## Matching a wanted density within crystals of three elements

Target: density of 3.477 g/cm³ ± 0.300 g/cm³ among 12 crystals of three elements. Candidates are calculated one by one with PBE in Quantum ESPRESSO.

The table lists the mean atomic mass, known beforehand, for each candidate.

| candidate | structure | mean atomic mass (u) |
|---|---|---|
| YCoC2 | Amm2 | 43.0 |
| Al3As2N | I-4m2 | 40.8 |
| MnNi4Cu3 | I4/mmm | 60.0 |
| Na2BrCl | R-3m | 40.3 |
| ZnHgS2 | P6_3mc | 82.5 |
| SrIrO3 | Cmcm | 65.6 |
| AlTlBi2 | P4/mmm | 162.3 |
| Hf4C3N | Pm-3m | 95.5 |
| CsCaBr3 | P6_3/mmc | 82.5 |
| NaBS2 | Pmc2_1 | 24.5 |
| Si2N2O | Cmc2_1 | 20.0 |
| ScInN2 | P-4m2 | 46.9 |

The choice of candidates follows a trend seen earlier for crystals of three elements. Those with a higher mean atomic mass mostly have a higher density.

1. The first candidate is YCoC2. Its density comes out as 5.924 g/cm³.
2. To bring the value down, Si2N2O is chosen for its lower mean atomic mass (20.0 u). Result: 2.730 g/cm³.
3. Linear estimate: target near mean atomic mass 25.4 u. NaBS2, at 24.5 u, is closest among those left and gives 1.824 g/cm³.
4. The result for NaBS2 moved away from the target, against the rule of thumb. Mean atomic mass is not all that counts. The search continues. To bring the value up, Al3As2N is chosen for its higher mean atomic mass (40.8 u). Result: 3.722 g/cm³.

This crystal meets the target within the tolerance. The search stops here.